The biaxial strain in the (001) plane is adjusted until the density of NaSr2LaTi4O12 (P-42m) lies within 0.01 g/cm³ of 4.86 g/cm³. Each run uses revPBE+U as implemented in the unnamed plane-wave code. The search is restricted to -1.6, -0.8, 0, +0.8 and +1.6 %, since runs are possible at these settings alone.

The initial setting is -0.8 %. It gives 4.91 g/cm³.

The last result was too high. The correction follows from the fact that stretching a crystal usually lowers its density. The next run was made at 0 %. This gave 4.86 g/cm³.

With this result, the target of 4.86 g/cm³ is met within the tolerance. The search is complete.